For NbCo2 (cubic Laves), I'm looking for the share of Nb replaced by Mo that gives a lattice parameter c of 6.725 Å ± 0.007 Å, using MACE-MPA-0 in MACE 0.3.16. The settings we could run are 0, 25, 50, 75 and 100 %. Nothing in between was computed.

At 50 % the result is 6.676 Å.

That's too low, and one run doesn't show which way to go, so the next is at 75 %. It gives 6.652 Å.

That step went the wrong way. Trying 25 % on the other side gives 6.721 Å.

That meets the target of 6.725 Å within the tolerance. The search is finished.